# Choosing the pressure at which TiAl (P4/mmm) attains a required lattice parameter a

We want the pressure at which TiAl (P4/mmm) has a lattice parameter a of 2.7588 Å, within 0.0030 Å. To find it, runs are made with PBE in Quantum ESPRESSO 7.5. A run may be requested at 0, 3, 6 and 9 GPa, but not at any other setting.

We begin at 0 GPa, which gives 2.8243 Å. The current value is too high. It is known that pressure usually shortens the lattice parameters, so the appropriate next step is 6 GPa, for which the value is 2.7797 Å.

Drawing a straight line through the last two results, we expect the target at about 8.8 GPa. The nearest setting we can use is 9 GPa. It gives 2.7602 Å. Since this is close enough to 2.7588 Å, the search ends at this point.